This search covers 14 crystals of space group Amm2. The goal is a volume per atom of 26.7 Å³ within 0.6 Å³, and candidates are calculated one after another using rev-vdW-DF2 in VASP. The table below gives the known mean atomic mass of each candidate.

```
candidate   mean atomic mass (u)
LiSi4Sn2                   50.96
MgNiN2Cl2                  30.32
Al3B3PN5                   17.87
Hg2SeS                    128.05
Ti4TeSe3C2                 58.00
MgPb5Se2S4                112.21
B2PN                       16.65
Sn6SeO5                    72.60
Sn6Se5S                    94.93
ScNbF8                     28.98
MgZnTe2                    86.22
WMoSe4                     99.28
SnPbSbF                   116.67
SnPbSbH                   112.17
```

Among crystals of space group Amm2, a higher mean atomic mass has mostly gone with a larger volume per atom in earlier results, and this guides which candidate to try next.

The calculation for B2PN, our first candidate, returns 12.2 Å³. To bring the value up toward the target, we try a higher mean atomic mass. SnPbSbF, at 116.67 u, gives 26.6 Å³. That result is within the tolerance, so this crystal is the one sought.